### Setting the Fermi velocity of NbMoN2 (P-3m1) by way of the biaxial strain in the (0001) plane

The question is at what biaxial strain in the (0001) plane the Fermi velocity of NbMoN2 (P-3m1) equals 5.84 ×10⁵ m/s, give or take 0.02 ×10⁵ m/s. Each run is a PBE calculation in VASP. Keep in mind that runs are restricted to -0.8, 0, +0.8 and +1.6 %.

The first run, at +0.8 %, gives 5.72 ×10⁵ m/s.

That falls short of the target. A second run at -0.8 % should show the direction, and it gives 5.95 ×10⁵ m/s.

A straight line through the last two runs reaches the target at about -0.03 %. The nearest available setting is 0 %, which gives 5.84 ×10⁵ m/s.

That is within the tolerance, so the search stops here.